Calculations with SevenNet-0 in SevenNet serve to locate the biaxial strain in the (110) plane at which AlCu3 (Fm-3m) reaches an in-plane stress of 2.67 GPa, within 0.30 GPa. Runs are possible at -1.5, -0.75, +0.75 and +1.5 % only, so the answer has to be one of these settings.

With the setting at +0.75 %, the first result is 1.26 GPa. It is known that more stretching needs more tensile stress. With the current value too low, this points to +1.5 %, and the result there is 2.47 GPa. Here the target of 2.67 GPa is met within the tolerance, after two runs in total.